The question here is at which strain along [010] under uniaxial stress the volume per atom of GeC (Cm) reaches 12.352 Å³, within 0.020 Å³. We answer it with PET-OMAD-S calculations in UPET. Keep in mind that calculations can be run only at -1.2, 0, +1.2 and +2.4 %, so the answer has to be one of these settings.

The search begins at 0 %, with a result of 12.313 Å³.
The result so far is too low, and stretching a crystal usually gives it more volume. On that basis the search continues with +1.2 %, which returns 12.407 Å³.
Between the neighbouring settings 0 % and +1.2 % the result crosses the target of 12.352 Å³, but neither run is within the tolerance. We therefore report the closer one, 0 %, with 12.313 Å³. A straight line through the two results suggests the target lies at about +0.5 %.